**Density of KTaO3 (cubic perovskite) as a function of biaxial strain in the (111) plane**

At what biaxial strain in the (111) plane does the density of KTaO3 (cubic perovskite) come to 6.808 g/cm³, within 0.010 g/cm³? To answer this, we carried out PBEsol calculations with GPAW. The setting can take only the values 0, +0.8, +1.6 and +2.4 %, and no other values were available for the calculations.

We started at 0 %, which gives 7.002 g/cm³. Our value is too high. We know that stretching a crystal usually lowers its density, so the next setting to try is +0.8 %, and it yields 6.936 g/cm³.

Fitting a straight line to the last two points gives an estimate of about +2.35 %. The next run is at the nearest available setting, +2.4 %, and gives 6.804 g/cm³. That result lies within the tolerance, so the search stops after three runs.